For ZnS (R3m), I need the pressure that brings the density to 4.497 g/cm³, within 0.030 g/cm³. The runs use PBEsol in VASP. Only 0, 3, 6 and 12 GPa can be computed, so I stay with those.

The first run, at 0 GPa, gives 4.205 g/cm³. I need to correct a value that is too low. Given that pressure raises the density, the setting to try is 3 GPa. It yields 4.356 g/cm³. A linear estimate gives about 5.8 GPa. I take 6 GPa, the nearest setting, and get 4.491 g/cm³. This is close enough to 4.497 g/cm³. The search ends after three runs.